Among 15 crystals of space group Pmc2_1, we looked for one with a mean nearest-neighbour distance of 2.24 Å, within 0.03 Å. The mean nearest-neighbour distance was calculated with PET-OMAD-S in UPET, candidate by candidate. Each candidate came with a known mean atomic mass, shown below.

```
candidate     mean atomic mass (u)
Zr2SiC                        55.6
GaAlN2                        31.2
ZnCuS2                        48.3
Nb2SiC                        56.5
GaAlAs2                       61.6
NbWO5                         51.0
PdIrGe2                      111.0
MoSnO5                        42.1
TaNbO5                        50.6
AgAuHg2Te2I2                 151.9
GaAlP2                        39.7
ZnCdTe2                      108.2
TiVGa5                        63.9
GaAlSb2                       85.1
Pt4Si3Ge                     117.2
```

Among crystals of space group Pmc2_1, a higher mean atomic mass had mostly gone with a larger mean nearest-neighbour distance in earlier results. We used this to choose.

A first calculation on MoSnO5 gave a mean nearest-neighbour distance of 1.84 Å.

The result was below the target. We chose ZnCdTe2, whose mean atomic mass was higher at 108.2 u. It gave 2.68 Å.

The linear estimate gave a mean atomic mass of about 73.6 u. TiVGa5, at 63.9 u, was the nearest candidate left. Its result was 2.65 Å.

Above the target. A crystal with a lower mean atomic mass was needed. We took ZnCuS2 (48.3 u), which gave 2.25 Å.

That was within the tolerance, so this crystal was the one sought. No more crystals were tried.